At which biaxial strain in the (001) plane does the density of SnO2 (P4_2/mnm) come to 6.67 g/cm³, within 0.01 g/cm³? This question is addressed by PBE+D3 calculations performed with CP2K 2026.2. No settings other than -1, 0, +1 and +2 % were included in the calculations.

At 0 %, the first run returns 6.59 g/cm³.

The result to date is too low. It is established that stretching a crystal usually lowers its density, so the search continues with -1 %, for which a value of 6.68 g/cm³ is obtained.

The target is reproduced within the tolerance, and the search terminates at this point.

Interpolation indicates that exactly 6.67 g/cm³ corresponds to roughly -0.89 %.